**Finding the pressure that gives GaIn3Se3S (P3m1) a chosen minimum direct gap**

The aim here is to find the pressure that gives GaIn3Se3S (P3m1) a minimum direct gap of 0.61 eV within 0.02 eV. All calculations were done with PBE+D3(BJ) in VASP. Only 0, 2, 4 and 8 GPa can be used as settings.

A first run at 0 GPa results in 0.41 eV.
The value from the first run, taken at an end of the range, was too low. The settings left to try all lie on the same side of it. Of these, 4 GPa is next, with a result of 0.60 eV.
The value is within the tolerance, so the search was complete after two runs.